### Looking through crystals that contain scandium for a given effective hole mass

The question is which of 9 crystals that contain scandium reaches an effective hole mass of 0.547 mₑ within 0.070 mₑ. Each candidate gets its own PBE calculation in VASP 6.6.1. I list the band gap of each candidate here, as known from earlier calculations.

| candidate | structure | band gap (eV) |
|---|---|---|
| YSc2AlN4 | P4mm | 0.426 |
| Sc2HfPbO6 | Pmn2_1 | 3.146 |
| LaSc2SbO6 | R32 | 1.179 |
| YScAl2N4 | Cmmm | 0.837 |
| ScPtSb | half-Heusler | 0.636 |
| ScAlP2 | P3m1 | 1.649 |
| ScTaPb2O6 | Amm2 | 2.874 |
| Sc3AlGaN5 | R3m | 0.727 |
| ScTaO4 | P2_1/c | 3.701 |

Among crystals that contain scandium, a larger band gap has mostly gone with a larger effective hole mass in earlier results, so I let that guide which candidate to try. Starting with Sc2HfPbO6, I obtain an effective hole mass of 1.892 mₑ. The result is too high. Next is LaSc2SbO6, whose band gap is smaller at 1.179 eV, and it gives 2.034 mₑ. Against the rule of thumb, LaSc2SbO6 takes the value further from the target. So the band gap is not the only factor, and the search continues. To bring the value down I go to a smaller band gap: YSc2AlN4 at 0.426 eV gives 0.545 mₑ. So this is the one, found after three runs.